## Screening crystals of two elements for a wanted value of elastic constant C13

Problem: which of 11 crystals of two elements has an elastic constant C13 of 127.03 GPa, within 5.00 GPa? I calculate the elastic constant C13 with MACE-MPA-0 in MACE 0.3.16, one candidate at a time. Here is the volume per atom of each candidate as known from earlier calculations.

\begin{tabular}{lrr}
\hline
candidate & structure & volume per atom (Å³) \\
\hline
TaAs2 & I4/mmm & 16.985 \\
FeNi & P4/mmm & 11.384 \\
Fe3Co2 & I4/mmm & 11.716 \\
SnO2 & rutile & 12.534 \\
Ta3Sb2 & R-3m & 20.625 \\
V4Pd5 & I4/mmm & 14.526 \\
Gd2O3 & P-3m1 & 14.433 \\
Cu7Mo6 & R-3m & 13.463 \\
In4Ag3 & I4/mmm & 22.844 \\
Si7Sn3 & R3m & 24.663 \\
Zr4N3 & R3m & 14.055 \\
\hline
\end{tabular}

Earlier results for crystals of two elements show that those with a larger volume per atom mostly have a lower elastic constant C13. I use this to choose the next candidate.

My first choice is Zr4N3, which gives 113.40 GPa. To bring the value up I need a smaller volume per atom, so I calculate SnO2 (12.534 Å³) and find 130.05 GPa. This crystal is the answer, and I need no further candidates.